The question is at which biaxial strain in the (001) plane the in-plane stress of Si11Sn (C222) reaches −4.183 GPa, within 0.400 GPa. Calculations with GFN1-xTB in tblite answer it. The available runs are limited to -1.6, -0.8, +0.8 and +1.6 %.

The search starts at −0.8 %. This gives −2.086 GPa. The next run uses −1.6 % and gives −4.259 GPa. This choice follows from the last result, which was too high, and from the fact that more stretching needs more tensile stress. The result is close enough to the target. The search took two runs.